**Finding the biaxial strain in the (0001) plane that gives MgCdPI (P3m1) the in-plane stress we want**

To find the biaxial strain in the (0001) plane at which the in-plane stress of MgCdPI (P3m1) comes to −0.475 GPa (within 0.100 GPa), I did a series of PBE+D3(BJ) calculations with the unnamed code. The setup allows runs at -1, -0.5, +0.5 and +1 %, but not at any other setting.

I started at +0.5 %, which gave 0.493 GPa. With the current value too high, and given that more stretching needs more tensile stress, the sensible next step was −0.5 %. It produced −0.519 GPa. That was close enough, so the search ended after two runs.